Screening of crystals that contain caesium with respect to electronic permittivity

Which of 8 crystals that contain caesium has an electronic permittivity of 3.698, within 0.040, was determined by calculating the electronic permittivity of the candidates one by one with PBE+D3(BJ) in VASP 6.6.1.

For each candidate, the minimum direct gap obtained in earlier calculations is summarized in the table below.

```
candidate	structure	minimum direct gap (eV)
CsI	CsCl type	4.0
CsNaF2	R-3m	5.6
CsH	CsCl type	2.7
Cs2CaH2Cl2	P4/mmm	3.8
CsBr	CsCl type	4.5
CsF	CsCl type	6.1
CsCl	rock salt	5.0
CsCl	CsCl type	5.2
```

For crystals that contain caesium, earlier results indicate that the electronic permittivity is mostly lower when the minimum direct gap is larger. This relation was applied in selecting the candidates. The calculation for CsNaF2, chosen as the first candidate, yielded 2.276. A crystal with a smaller minimum direct gap was required, since the result was too low. For CsH, with 2.7 eV, the calculation yielded 3.679. Agreement within the tolerance was thereby obtained, and the search among the crystals was ended after two runs.